**Screening crystals of space group P-3m1 for a target elastic constant C13**

Among 13 crystals of space group P-3m1, which one has an elastic constant C13 equal to 239.0 GPa, to within 8.0 GPa? We answer this by calculating the elastic constant C13 of candidates in turn, using PET-OMat-S in UPET 0.3.1.

From earlier calculations, the mean nearest-neighbour distance of each candidate is already known, as listed below.

```
candidate     mean nearest-neighbour distance (Å)
TiCrWN3                                      2.09
NiCu3Pt2                                     2.58
Fe2N3                                        1.70
TiTaN2                                       2.18
MgSb2C2                                      2.28
Ag2Au3Pd4Sn3                                 2.80
Mn3Zn2Co6Sb                                  2.44
FeAuTe2                                      2.69
Ni2CuAuSn2                                   2.64
NiPdSn2                                      2.65
CaMg2N2                                      2.23
LiCrTe2                                      2.81
NbAlWC                                       2.32
```

For crystals of space group P-3m1, earlier results indicate that the elastic constant C13 is mostly lower where the mean nearest-neighbour distance is larger. We let this steer the search.

For the first candidate, TiTaN2, we obtain an elastic constant C13 of 218.2 GPa. That is too low, so we turn to a crystal with a smaller mean nearest-neighbour distance: TiCrWN3, whose mean nearest-neighbour distance is 2.09 Å. It gives 237.3 GPa. This crystal is therefore the one we wanted, found after two runs.